The pressure is sought at which the lattice parameter a of H11C16N3 (P-1) reaches 8.115 Å, within 0.020 Å. This is answered by calculations with HSE06+D3 in VASP 6.6.1. No settings other than 0, 1, 2, 3 and 4 GPa can be used for the runs.

The search is started at 0 GPa. The result is 8.471 Å.

1 GPa is chosen next. The reason is that the current value is too high and pressure usually shortens the lattice parameters. The run at 1 GPa gives 8.325 Å.

The last two runs are joined by a straight line. It meets the target at about 2.4 GPa. At 2 GPa, the nearest setting, 8.201 Å is found.

By a linear estimate, about 2.7 GPa is needed. This is rounded to 3 GPa. There, 8.105 Å is obtained.

The target of 8.115 Å is therefore reached within the tolerance. The search stops here.